### Tuning the band gap of ZrHf2Se6 (P-3m1) by biaxial strain in the (0001) plane

At which biaxial strain in the (0001) plane does the band gap of ZrHf2Se6 (P-3m1) reach 0.363 eV, within 0.004 eV? rev-vdW-DF2 calculations in CP2K 2026.2 are used to find out. Runs are restricted to -0.8, 0, +0.8 and +1.6 %, with no intermediate settings possible.

At +1.6 %, the first calculation yields 0.377 eV. Too high a value from the first run, made at the outermost setting, leaves one side to search. Running 0 % next yields 0.305 eV. The results at 0 % and +1.6 % bracket the target. A run at +0.8 %, in between, yields 0.366 eV. The tolerance is met, and the search concludes.

The table gives every run in the order of execution.

| strain (%) | band gap (eV) |
|---|---|
| 1.6 | 0.377 |
| 0 | 0.305 |
| 0.8 | 0.366 |